At which biaxial strain in the (001) plane does the volume per atom of CuAg11Sn4 (Amm2) come to 18.25 Å³, within 0.02 Å³? We answered this with PBEsol calculations in SIESTA 5.4.2. Only 0, +0.8, +1.6 and +2.4 % are available as settings for the runs.

Starting at 0 %, we obtain 18.05 Å³. The current result is too low. Because stretching a crystal usually gives it more volume, the search moved to +0.8 %, which gave 18.14 Å³. The linear estimate is +1.78 %. The nearest setting we can use is +1.6 %. It gives 18.24 Å³. This meets the target within the tolerance. The search required three runs.